At which pressure the lattice parameter a of ReAsF (P-6m2) reaches 2.8187 Å, within 0.0006 Å, is determined below by a series of PBE+D3(BJ) calculations in GPAW 26.7.0. The available runs are restricted to the settings 0, 0.5, 1 and 1.5 GPa.

At 0 GPa, the first run yields 2.8259 Å. As the current value is too high and pressure usually shortens the lattice parameters, the search moves to 1 GPa. The result there is 2.8184 Å.

With this result the target of 2.8187 Å is met within the tolerance, and the search ends. An interpolation between the runs gives about 0.960 GPa for exactly 2.8187 Å.